Among 11 crystals that contain chlorine, which one has a band gap of 2.830 eV, within 0.200 eV? PBE0 calculations in VASP 6.6.1 are run for one candidate at a time. The crystal structures come from an earlier relaxation with PBEsol.

Candidates and their known mean atomic mass:

```
candidate      structure  mean atomic mass (u)
Li3ICl2           I4/mmm                 36.44
Cs2Pb2IBr2Cl3       Pmm2                107.33
CsRbTlBiCl6        F-43m                 84.44
Cs2ScAgCl6         Fm-3m                 63.13
Li3BrCl2          I4/mmm                 28.60
Cs4NCl             P-43m                 96.85
CsRbTlSbCl6        F-43m                 75.72
Li6IBrCl4           Cmmm                 32.52
PbClF             P4/nmm                 87.22
K4Br3Cl            Im-3m                 53.94
Li2HClO             Pnma                 13.27
```

For crystals that contain chlorine, earlier results indicate that the band gap is mostly smaller where the mean atomic mass is higher. The search uses this to decide which candidate to try.

1. Starting with K4Br3Cl gives a band gap of 6.240 eV.
2. The result is above the target. Cs4NCl has a higher mean atomic mass (96.85 u) and is tried next. It gives 0.491 eV.
3. A linear estimate from the last two results gives a mean atomic mass of about 79.39 u. The nearest candidate left is CsRbTlSbCl6 (75.72 u). Result: 2.478 eV.
4. The last two results, joined by a straight line, point to a mean atomic mass of about 71.98 u. Cs2ScAgCl6, at 63.13 u, is the closest left. It gives 5.647 eV.

The search ended without a match after four runs. The results so far and the search rule place the wanted mean atomic mass between 63.13 u and 75.72 u. None of the untried candidates falls in that range. The closest result was that of CsRbTlSbCl6, with 2.478 eV.